Screening of crystals that contain zinc for a specified band gap

The aim was to find, among 14 crystals that contain zinc, a crystal whose band gap equals 1.23 eV to within 0.10 eV. Each candidate was calculated in turn using MS2 in VASP. Structural relaxation had been performed separately, using PBEsol, before the properties were calculated. The mean atomic mass of every candidate is known in advance and is given in the following table.

```
candidate    structure  mean atomic mass (u)
Na2Zn3GeAs4       C222                 61.44
ZnS             P6_3mc                 48.72
Ba2ZnMoO6        Fm-3m                 53.20
Zn2GeSnO6           R3                 41.81
MgZnAl4O8        F-43m                 23.26
Ca2ZnCl2O2      I4/mmm                 35.49
ZnIn4CdO8        F-43m                 54.65
SrZn2Sb2         P-3m1                 92.38
ZnO          rock salt                 40.69
ZnSnBi2            R3m                150.51
Zn2AsI            R-3m                 83.15
Mg2Zn3O5           R3m                 32.47
Zn4CdNiAu2        R-3m                103.32
ZnNiCu2         P4/mmm                 62.79
```

Among crystals that contain zinc, earlier results show that a higher mean atomic mass generally goes with a smaller band gap. This trend guided the choice of candidates. The search started with ZnO, yielding 0.91 eV. To raise the value, a candidate with a lower mean atomic mass was selected. Mg2Zn3O5, with 32.47 u, gave 1.26 eV. As the value lies within the tolerance, this is the crystal sought, found after two runs.